### Strain along [11-20] under uniaxial stress as a control on the density of Ta2NbCo9 (P-3m1)

At which strain along [11-20] under uniaxial stress does the density of Ta2NbCo9 (P-3m1) reach 11.830 g/cm³, within 0.010 g/cm³? I answer this question with calculations using PBEsol in VASP. Calculations are available only at the following settings: -1.5, 0, +1.5 and +3 %.

At -1.5 %, the starting point, the result is 11.913 g/cm³. It is known that stretching a crystal usually lowers its density. With the current value too high, this points me towards 0 %, where the result is 11.826 g/cm³. The result falls within the tolerance, and two runs were enough to reach it. Interpolation between the calculated points places exactly 11.830 g/cm³ at approximately -0.07 %.